The question addressed here is which biaxial strain in the (11-20) plane gives W4MoAs4C (P3m1) a volume per atom of 14.67 Å³, with a tolerance of 0.02 Å³. The answer is obtained from r2SCAN calculations in VASP. The set of admissible settings is restricted to -2.25, -1.5, -0.75 and 0 %.

An initial calculation at 0 % yields 14.93 Å³. At this stage the result is too high. It is known that stretching a crystal usually gives it more volume. The search therefore moves to -0.75 %, where the calculated value is 14.80 Å³. A linear estimate based on the last two results places the target near -1.50 %. The run is made at the closest available setting, -1.5 %, and yields 14.68 Å³. The deviation from 14.67 Å³ is within the tolerance. The search is therefore complete after three runs.